The question was at which strain along [0001] under uniaxial stress the mean nearest-neighbour distance of AlCu (R-3m) reached 2.5997 Å, within 0.0010 Å. We answered it with PET-OMAD-S calculations in UPET 0.3.1. We could run the calculations at 0, +0.5, +1 and +1.5 % and at no other settings.

The search began at 0 %, which gave 2.5769 Å. We had a value that was too low. The physics was clear: stretching a crystal usually moves its atoms apart. So +0.5 % came next. Its result was 2.5843 Å. We drew a straight line through the last two results. It hit the target near +1.54 %. We ran the closest setting, +1.5 %, and got 2.5991 Å. That met the tolerance. The search was over after three runs.